**Screening of films that contain boron for a chosen net spin moment per atom**

This section looks among 14 films that contain boron for one whose net spin moment per atom lies within 0.03 μB of 0.84 μB. Each candidate was calculated in turn with PBEsol in GPAW 26.7.0. The table below lists the mean nearest-neighbour distance of each candidate, taken from earlier calculations.

| candidate | crystal structure | film | mean nearest-neighbour distance (Å) |
|---|---|---|---|
| Mn2Al3B10(11-20) | – | 8 Å, Mn at the surface | 1.89 |
| Mn2Fe3Ni5B10(010) | – | 7 Å, Mn at the surface | 1.92 |
| Mn2B(100) | I4/mcm | 5.0 Å | 2.09 |
| FeNiB(110) | Fmmm | 3.6 Å | 1.97 |
| FeB4(010) | Pnnm | 13.2 Å | 1.74 |
| Ta2MnB6(11-20) | – | 9 Å, Mn at the surface | 1.94 |
| MnFeB2(010) | Pmc2_1 | 8.1 Å | 1.92 |
| Fe2MoB4(001) | Immm | 6.3 Å | 1.94 |
| FeCoB(110) | Fmmm | 7.1 Å | 2.03 |
| FeCoB2(010) | Pmc2_1 | 3.9 Å | 1.86 |
| CrFeB2(010) | Pmc2_1 | 8.1 Å | 1.92 |
| FeNiB2(010) | Pmc2_1 | 3.9 Å | 1.86 |
| Co2B(101) | I4/mcm | 4.8 Å | 2.05 |
| Fe2B(101) | I4/mcm | 4.8 Å | 2.05 |

In earlier results for films that contain boron, those with a larger mean nearest-neighbour distance mostly had a larger net spin moment per atom. I relied on this when choosing the next candidate.

1. I began with Co2B(101), which gave 0.69 μB.
2. As the result was below the target, the next candidate needed a larger mean nearest-neighbour distance. Mn2B(100), with 2.09 Å, gave 0.83 μB.

With this result inside the tolerance, this crystal is the one sought, found after two runs.